We look for a crystal with a density of 3.37 g/cm³, within 0.20 g/cm³. There are 16 crystals that contain arsenic to choose from. Each candidate is calculated on its own, with PET-OMat-S in UPET. Each candidate has a known mean atomic mass. You find it in the following table.

| candidate | mean atomic mass (u) |
|---|---|
| GaInSbAs (P3m1) | 95.31 |
| Cs3K9In2As6 (Pm) | 71.49 |
| GaIn4As3P2 (Imm2) | 81.57 |
| Al3Sb2As (Cc) | 66.56 |
| AlInAsN (Pmm2) | 57.68 |
| Ga2In4As5P (C2) | 83.69 |
| OsAsP (P2_12_12) | 98.71 |
| CoAs2 (P2_1/c) | 69.59 |
| Al4SbAs2P (Cmmm) | 51.31 |
| GaIn5As6 (Pm) | 91.11 |
| AlTlAsP (R3m) | 84.31 |
| In4SbAs3 (I-42m) | 100.73 |
| Ga4In2As3N3 (Cm) | 64.61 |
| MgAl4As4Se (R3m) | 51.09 |
| Ga3As2P (I-4m2) | 65.00 |
| Al2GaIn3As3P3 (P31m) | 65.49 |

Among crystals that contain arsenic, the density is mostly higher where the mean atomic mass is higher. This is known from earlier results. We choose candidates with it in mind.

The search begins with GaInSbAs, which gives 5.30 g/cm³.

Too high. We move to a lower mean atomic mass and choose Cs3K9In2As6, whose mean atomic mass is 71.49 u. The result is 3.25 g/cm³.

This is the crystal we were looking for.